We searched for the share of Al replaced by Si that brought the lattice parameter a of AlRu (CsCl type) to 2.9210 Å, within 0.0030 Å, using PET-OMAD-S calculations in UPET 0.3.1. Calculations were possible only at 0, 33.3, 66.7 and 100 %, so the search was restricted to these settings.

A first run was made at 33.3 %. It gave 2.9437 Å. The value was above the target. Since a single run gave no direction, we tried 66.7 % next, which gave 2.9207 Å. With this result inside the tolerance, the search was complete after two runs.